Calculations with PBEsol in Quantum ESPRESSO 7.5 are run on 14 crystals that contain indium, one after the other, until one has an effective electron mass of 0.514 mₑ within 0.020 mₑ.

Earlier calculations provide the minimum direct gap for all candidates. They are listed here.

```
candidate          minimum direct gap (eV)
GaIn3P4 (Amm2)                        0.54
Sc4In3N7 (Cm)                         1.73
LiInSe2 (Pna2_1)                      1.65
Sc2Al3In2N7 (R3m)                     1.52
LiIn2AgTe4 (I-4)                      0.81
Al5In3P8 (P3m1)                       1.26
Y6ScInN8 (P2/m)                       0.41
AlGaIn2O6 (R-3)                       1.98
Y2In3N5 (R-3m)                        1.34
Al2GaInAs3P (Pm)                      0.99
AlIn7AsP7 (Pm)                        0.57
NbIn2SbO8 (P2)                        2.52
LaYIn2O6 (P3m1)                       1.66
YSc4InN6 (P2/m)                       0.44
```

Earlier data on crystals that contain indium show a trend. A larger minimum direct gap mostly comes with a larger effective electron mass. The first candidate is Sc4In3N7. Its effective electron mass comes out at 0.727 mₑ. Too high. Next is Al2GaInAs3P, whose minimum direct gap is smaller at 0.99 eV. The result is 0.093 mₑ. From a straight line through the last two points, the target lies near a minimum direct gap of 1.48 eV. We take Sc2Al3In2N7, at 1.52 eV, and get 0.525 mₑ. This is the crystal sought. The search ends after three runs.